We look for a minimum direct gap of 1.66 eV, to within 0.09 eV, among 14 crystals that contain tellurium, calculating the candidates one by one with PBE+D3(BJ) in Quantum ESPRESSO. The calculations start from structures that had already been relaxed with PBEsol.

For every candidate we already know the mean atomic mass, given in the following table.

| candidate | structure | mean atomic mass (u) |
|---|---|---|
| Mg3CdTe3Se | Pmm2 | 80.9 |
| Al2Te3 | Cc | 87.4 |
| Cs2TeCl6 | Fm-3m | 67.3 |
| ZnCdTe2 | P3m1 | 108.2 |
| ZnCdHgTe3 | P3m1 | 126.9 |
| MgZn2CdTe4 | Pm | 97.2 |
| MgZnCd2Te4 | P222_1 | 103.1 |
| MgZn7Te8 | Pm | 93.9 |
| CdTe | wurtzite | 120.0 |
| MgTe | wurtzite | 76.0 |
| Cd2HgTe3 | I-4m2 | 134.7 |
| AlCuTe2 | I-42d | 86.4 |
| Cd3Te2Se | Imm2 | 111.9 |
| MgCdTe2 | I-42d | 98.0 |

For crystals that contain tellurium, earlier results suggest that the minimum direct gap is mostly smaller where the mean atomic mass is higher. We let this guide the search.

MgZn7Te8 goes first, with a minimum direct gap of 1.36 eV. Since this falls short, the next candidate should have a lower mean atomic mass. We take AlCuTe2, with 86.4 u, and get 1.20 eV. With AlCuTe2, the result went away from the target, contrary to the rule of thumb. Clearly the mean atomic mass is not the whole story, but we continue. To bring the result up, we choose Mg3CdTe3Se, whose mean atomic mass is lower at 80.9 u. The calculation gives 1.72 eV. Its value matches the target of 1.66 eV within the tolerance, so this is the crystal the search was meant to find.